# Selecting from crystals of two elements by shear modulus

Using PET-OMat-S in UPET 0.3.1, we calculate the shear modulus of one candidate after another from 11 crystals of two elements until one comes within 4.0 GPa of 67.5 GPa.

The following table shows the mean nearest-neighbour distance of the candidates, as found in earlier calculations.

\begin{tabular}{lrr}
\hline
candidate & structure & mean nearest-neighbour distance (Å) \\
\hline
SrO & rock salt & 2.6017 \\
AlCu3 & Cu3Au type & 2.5990 \\
Sc7V & P-6m2 & 3.0783 \\
WN & WC type & 2.2079 \\
AgW4 & I4/mmm & 2.7271 \\
NaIn3 & Fm-3m & 3.2660 \\
Cu3Ru & Cmmm & 2.4776 \\
Si11Ge & C222 & 2.4830 \\
Si5C & Imm2 & 2.0714 \\
Ni7Sb & Fm-3m & 2.5577 \\
NiIr & P-3m1 & 2.5384 \\
\hline
\end{tabular}

Since earlier results for crystals of two elements show the shear modulus mostly to be lower when the mean nearest-neighbour distance is larger, the candidates are chosen with this in mind.

Starting with AlCu3, we obtain a shear modulus of 46.5 GPa.

That is too low, so the next candidate is a crystal with a smaller mean nearest-neighbour distance: Cu3Ru, whose mean nearest-neighbour distance is 2.4776 Å. It gives 68.1 GPa.

This crystal meets the requirement, and the search is complete.